## Biaxial strain in the (001) plane as a control on the Fermi velocity of FePt (P4/mmm)

Using WC in GPAW, we searched for the biaxial strain in the (001) plane giving a Fermi velocity of 4.95 ×10⁵ m/s for FePt (P4/mmm), to within 0.03 ×10⁵ m/s. The search was limited to the settings for which runs were possible, namely -1.6, -0.8, 0, +0.8 and +1.6 %.

The first run, at 0 %, gave 5.09 ×10⁵ m/s. The value was above the target, and the direction was not yet known, so we tried +0.8 % next. This gave 4.93 ×10⁵ m/s. That result lay close enough to the target of 4.95 ×10⁵ m/s, so no further runs were made.